### Finding the biaxial strain in the (010) plane at which Mo2Te3S (Imm2) reaches the wanted minimum direct gap

We look for the biaxial strain in the (010) plane at which Mo2Te3S (Imm2) has a minimum direct gap of 0.758 eV, within 0.010 eV. All runs use rev-vdW-DF2 in Quantum ESPRESSO. Calculations can be run at -1, -0.5, 0, +0.5 and +1 % and at no other settings.

Starting at 0 % gives 0.714 eV. This falls short of the target. To learn the direction, we run at -0.5 % and get 0.763 eV. This is close enough to the target, and the search ends after two runs. By interpolation, the value would be exactly 0.758 eV at about -0.449 %.